**Finding among crystals that contain arsenic a crystal with a given effective hole mass**

Which of 13 crystals that contain arsenic has an effective hole mass of 0.263 mₑ, within 0.010 mₑ? The effective hole mass is calculated for one candidate at a time with PBE in the unnamed code.

Earlier calculations provide the band gap for every candidate, as shown in the following table.

| candidate | structure | band gap (eV) |
|---|---|---|
| Ga5As2P3 | R3m | 0.85 |
| Ga5As4P | R3m | 0.37 |
| Al2InAs2P | Imm2 | 1.31 |
| B4SbAs2P | Pmm2 | 0.68 |
| BaCdAsF | P4/nmm | 0.98 |
| Al5InSbAs3P2 | P1 | 1.15 |
| BAs | zinc blende | 1.21 |
| AlIn3As2P2 | Pmm2 | 0.37 |
| Al6As5P | P31m | 1.78 |
| Al5AsP4 | Imm2 | 1.46 |
| Al4SbAs2P | Cm | 0.96 |
| Al3Ga3Sb2As4 | Cm | 0.46 |
| AlGa4As5 | I-4m2 | 0.45 |

Earlier results for crystals that contain arsenic show that those with a larger band gap mostly have a larger effective hole mass. The next candidate is chosen with this in mind.

The first candidate is Al6As5P, with a calculated effective hole mass of 0.300 mₑ.

The last result exceeds the target, so Al5AsP4 is calculated next, with a smaller band gap of 1.46 eV. It gives 0.450 mₑ.

The value for Al5AsP4 went in the wrong direction, despite what the band gap suggested. The band gap alone does not fix the result, so the search carries on. Since the value is too high, a candidate with a smaller band gap is chosen next. This is B4SbAs2P, whose band gap is 0.68 eV, and its result is 0.261 mₑ.

With this result inside the tolerance, the crystal is identified, and the workflow stops after three runs.